# Reaching a target density in In8Te3Se3S2 (Pm) by varying the biaxial strain in the (001) plane

The task is to find the biaxial strain in the (001) plane that brings the density of In8Te3Se3S2 (Pm) to 5.36 g/cm³, within 0.01 g/cm³. Each run is a PBE+D3(BJ) calculation in VASP. Runs are available only at -1, 0, +1 and +2 %.

The search starts at 0 %, which gives 5.42 g/cm³.

At this point the value is too high. A known fact helps here: stretching a crystal usually lowers its density. It points the search toward +2 %. The value for +2 % is 5.30 g/cm³.

A straight line through the last two runs reaches the target at about +1.0 %. The nearest available setting is +1 %. It gives 5.35 g/cm³.

The target was 5.36 g/cm³. This result lies within the tolerance, so we stop after three runs.